# The minimum direct gap of ZrHfO4 (Pmmn) as a function of biaxial strain in the (001) plane

For ZrHfO4 (Pmmn), we need the biaxial strain in the (001) plane at which its minimum direct gap comes to 4.25 eV within 0.02 eV. We find it with PBE runs in CP2K. Geometries were relaxed with LDA before the runs reported here. Runs can only be done at -1.6, -0.8, 0, +0.8 and +1.6 %.

At 0 %, the first result is 4.34 eV.

The value is above the target. With only one point, the direction is unclear, so we try −0.8 % and get 4.40 eV.

Since the value moved away, we try +0.8 % instead, which yields 4.24 eV.

That is close enough to the target of 4.25 eV, and the search stops here.